We want to know at which biaxial strain in the (0001) plane the Fermi velocity of TaSe2 (R-3m) comes to 5.144 ×10⁵ m/s, give or take 0.030 ×10⁵ m/s. The calculations were done with OFR2 in VASP. These values were computed on structures that had already been relaxed with r2SCAN+D3(BJ). I should say that runs are possible at -1.6, -0.8, 0, +0.8 and +1.6 % and at nothing in between.

The first run, at 0 %, gave 4.769 ×10⁵ m/s. That is too low, and from one run alone it isn't clear which way to go, so the second run was at -0.8 %. It gave 4.950 ×10⁵ m/s. A straight line through the last two runs reaches the target at about -1.66 %. The nearest setting available is -1.6 %, which gave 5.126 ×10⁵ m/s. That meets the target within the tolerance, so there was no need to go further. In all, the search used three runs.

Here are all the runs described above, in the order I made them.

| strain (%) | mean Fermi velocity (×10⁵ m/s) |
|---|---|
| 0 | 4.769 |
| -0.8 | 4.950 |
| -1.6 | 5.126 |